Among 12 crystals that contain oxygen, the aim was to find one with a band gap of 2.538 eV within 0.200 eV. The band gap was calculated for one candidate at a time with rev-vdW-DF2 in CP2K 2026.2. Prior to these calculations, the structures were relaxed with r2SCAN.

For all candidates, the mean atomic mass had been determined previously. The values are listed below.

```json
[
  {"candidate": "Mg4TiSiO8 (P3m1)", "mean atomic mass (u)": 21.5},
  {"candidate": "LaHfNO2 (Pmma)", "mean atomic mass (u)": 72.7},
  {"candidate": "Si2SnO6 (C222)", "mean atomic mass (u)": 30.1},
  {"candidate": "Mg4ZrSnO8 (P2/m)", "mean atomic mass (u)": 31.1},
  {"candidate": "Ba2ZrPbO6 (I4/m)", "mean atomic mass (u)": 66.9},
  {"candidate": "Ba2ZrHfO6 (Fm-3m)", "mean atomic mass (u)": 64.0},
  {"candidate": "LuScAl2O6 (P2_1/c)", "mean atomic mass (u)": 37.0},
  {"candidate": "HfTiO4 (Pmmm)", "mean atomic mass (u)": 48.4},
  {"candidate": "SrCaTaGaO6 (I-4)", "mean atomic mass (u)": 47.4},
  {"candidate": "Ca3Cu2Cl2O4 (I4/mmm)", "mean atomic mass (u)": 34.7},
  {"candidate": "LiCO2 (P2_1/c)", "mean atomic mass (u)": 12.7},
  {"candidate": "W3MoO12 (I4mm)", "mean atomic mass (u)": 52.5}
]
```

Among crystals that contain oxygen, earlier results showed that the band gap was mostly smaller where the mean atomic mass was higher, and candidates were chosen accordingly.

The first candidate was Mg4TiSiO8, for which the band gap came out as 4.501 eV.

The value was above the target. A crystal with a higher mean atomic mass, SrCaTaGaO6 at 47.4 u, was calculated next and yielded 4.277 eV.

The next candidate, LaHfNO2, was chosen for its higher mean atomic mass of 72.7 u, because the previous value was too high. It gave 1.196 eV.

According to a linear estimate, the target corresponded to a mean atomic mass of about 61.7 u. The next candidate was Ba2ZrHfO6 (64.0 u), which gave 3.316 eV.

From the last two results, a straight line indicated a mean atomic mass of about 67.2 u. Of the crystals not yet calculated, Ba2ZrPbO6 (66.9 u) was closest and gave 2.257 eV.

The search ended without a match. From the results obtained and the rule that guided the search, the mean atomic mass of the wanted crystal was expected to lie between 64.0 u and 66.9 u, but none of the untried candidates fell in that range. The closest result was that of Ba2ZrPbO6, at 2.257 eV.